At which biaxial strain in the (0001) plane does the density of Al2GaN3 (P-3m1) reach 5.282 g/cm³, within 0.020 g/cm³? We answer this with PBE calculations in Quantum ESPRESSO 7.5. The calculations can be run at -1.2, 0, +1.2 and +2.4 % and at no other settings.

The search begins at 0 %, with a result of 5.163 g/cm³.

Stretching a crystal usually lowers its density. With the value so far too low, the search continues at -1.2 %, which yields 5.270 g/cm³.

With this result inside the tolerance, the search is complete.